The question here concerns TiTeS (single layer): for what biaxial strain in its plane is its mean nearest-neighbour distance equal to 2.520 Å, within 0.001 Å? I address it with PBEsol, as implemented in the unnamed plane-wave code. The available data are limited to the settings 0, +1, +2 and +3 %.

At 0 %, the starting point, the result is 2.510 Å. It is known that stretching a crystal usually moves its atoms apart. With the current value too low, this points me towards +2 %, where the result is 2.522 Å. Because 0 % and +2 % give results on opposite sides of the target, I next ran at +1 %, which lies between them, and found 2.516 Å. Between +1 % and +2 %, which are adjacent among the available settings, the result passes through 2.520 Å, but neither setting gives a value within the tolerance. I therefore report +2 % as the closest, with 2.522 Å. Linear interpolation places the target at about +1.7 %.